## Adjusting the biaxial strain in the (001) plane to bring Hf2GeSnO8 (Immm) to a target density

Search for the biaxial strain in the (001) plane that brings the density of Hf2GeSnO8 (Immm) to 8.039 g/cm³, within 0.020 g/cm³, using MACE-MPA-0 calculations in MACE. We are restricted to -2.4, -1.6, -0.8 and 0 %. Any other setting cannot be run.

Starting at 0 % gives 7.836 g/cm³. -1.6 % next, because the value is too low and stretching a crystal usually lowers its density. Result: 8.053 g/cm³.

This is close enough to 8.039 g/cm³, so the search ends here, after two runs. The runs, interpolated, would give exactly 8.039 g/cm³ at about -1.497 %.